Among 11 crystals that contain ruthenium, one with a mean nearest-neighbour distance of 2.68 Å, within 0.02 Å, was sought. The mean nearest-neighbour distance was calculated for one candidate at a time with VASP at the PBEsol level.

Known values of the mean atomic mass for the candidates are listed as follows.

| candidate | structure | mean atomic mass (u) |
|---|---|---|
| CoNi2RuSi8 | Cm | 41.84 |
| InRu2W | Heusler | 125.20 |
| RuMo | Amm2 | 98.51 |
| Ag2RhRu | P4/mmm | 104.93 |
| Ta3Ru | P4/mmm | 160.98 |
| GaFe2Ru | Heusler | 70.62 |
| Zn3Ru2 | P4_132 | 79.66 |
| CoNiCuRu | F-43m | 70.56 |
| HfRu2Pb3O9 | Cmmm | 76.41 |
| NbRuN | P4/nmm | 69.33 |
| AlCuRu2 | Pmm2 | 73.17 |

Earlier results for crystals that contain ruthenium show that those with a higher mean atomic mass mostly have a larger mean nearest-neighbour distance. This is used to guide the choice of candidates. For GaFe2Ru, calculated first, the result was 2.52 Å. The value falls short of the target. Accordingly, RuMo, whose mean atomic mass is higher at 98.51 u, was calculated next and yielded 2.67 Å. This crystal is therefore the one that was sought, and the search is ended.